Finding the biaxial strain in the (001) plane at which GaCuSe2 (I-42d) reaches a target density

To locate the biaxial strain in the (001) plane at which GaCuSe2 (I-42d) attains a density of 5.37 g/cm³ within 0.01 g/cm³, we performed SevenNet-0 calculations in SevenNet 0.13.0 at several settings. Runs are available at -1.6, -0.8, 0, +0.8 and +1.6 % and at no other setting.

The search opens with a run at 0 %, which gives 5.35 g/cm³. As the current result is too low and stretching a crystal usually lowers its density, the search continues on the side this indicates, with -1.6 %. That run gives 5.40 g/cm³.

Fitting a straight line to the last two results suggests a setting of about -0.64 %. The run at -0.8 %, which is closest to this estimate, gives 5.37 g/cm³. The result therefore agrees with the target of 5.37 g/cm³ within the tolerance, and no further runs are needed.

The complete sequence of runs, from the first to the last, is given in the following table.

```
strain (%)  density (g/cm³)
0                      5.35
-1.6                   5.40
-0.8                   5.37
```